**Crystals of space group R-3m: selecting by effective hole mass**

Question: which of 10 crystals of space group R-3m has an effective hole mass of 4.30 mₑ, within 0.07 mₑ? The effective hole mass is calculated with r2SCAN in VASP, one candidate at a time. Before these calculations, the structures were relaxed with PBEsol. Earlier calculations give the band gap of each candidate:

```
candidate,band gap (eV)
YSc2Al2N5,0.83
RbLuTe2,1.60
Zr2HfTiO8,2.35
CuRhO2,1.02
YAl4N5,0.74
Mg3ZnSe4,1.43
CaPbF4,5.01
KNa4AuSb2,0.65
Sc2AlInN4,1.81
KNa4LiSb2,0.83
```

In crystals of space group R-3m, the effective hole mass is mostly larger where the band gap is larger. Earlier results show this, and we use it to choose.

The search begins with YSc2Al2N5, whose effective hole mass is 0.45 mₑ. Too low. Next comes a crystal with a larger band gap, CaPbF4 (5.01 eV). Result: 4.31 mₑ. That is close enough to 4.30 mₑ. This crystal is the answer.